The minimum direct gap of crystals that contain caesium and a search for a target value

Which of 13 crystals that contain caesium has a minimum direct gap of 2.09 eV, within 0.20 eV? Calculations in GPAW 26.7.0 with PBE answer this, one candidate after another.

The following table lists the formation energy of the candidates. Each value is taken from earlier calculations.

| candidate | formation energy (eV/atom) |
|---|---|
| CsCa4AsO3 (P-6m2) | -1.88 |
| Cs4HCl2F (Cmmm) | -1.64 |
| CsNaTe (P4/nmm) | -0.73 |
| Cs2Pb2I3Cl3 (Pmmm) | -1.33 |
| Cs2GeSnI6 (P4/m) | -1.02 |
| Cs4HBr2F (Cmmm) | -1.58 |
| Cs2Se3 (Cmc2_1) | -0.84 |
| Cs2YInBrCl5 (I4mm) | -1.94 |
| Cs4RbF5 (C2/m) | -2.63 |
| Cs2BaPbI6 (P4/mmm) | -1.46 |
| Cs2TlBiF6 (Fm-3m) | -2.44 |
| CsRbMg2Cl6 (P-6m2) | -2.00 |
| CsRbLi4Cl6 (C2/m) | -1.90 |

Among crystals that contain caesium, a higher formation energy mostly goes with a smaller minimum direct gap. Earlier results show this. We use it to choose the next candidate.

The first candidate is Cs2YInBrCl5. Its minimum direct gap comes out at 3.46 eV.

The result is too high. The search moves to a higher formation energy. The next candidate is Cs2BaPbI6, at -1.46 eV/atom. It yields 1.99 eV.

The result lies within the tolerance. So this is the crystal sought.